For K3CO3F (R-3c), a strain normal to the plane of -0.84 % is targeted, with a tolerance of 0.20 %. The biaxial strain in the (10-10) plane is varied, and each setting is calculated with MACE-MPA-0 in MACE. Runs could be carried out at -2, -1, +1 and +2 % and at no other setting.

A first calculation is made at -2 %. It yields 2.04 %. The value obtained so far was too high. It is known that a crystal that is stretched in a plane usually gets thinner across it. The next run therefore used -1 %, on the side this points to. It gave 0.97 %.

Following a straight line through the two latest results, the target should lie near +0.7 %. The run is made at +1 % and yields -0.90 %. The result meets the target of -0.84 % within the tolerance. No further run is needed, and the search ends after three runs.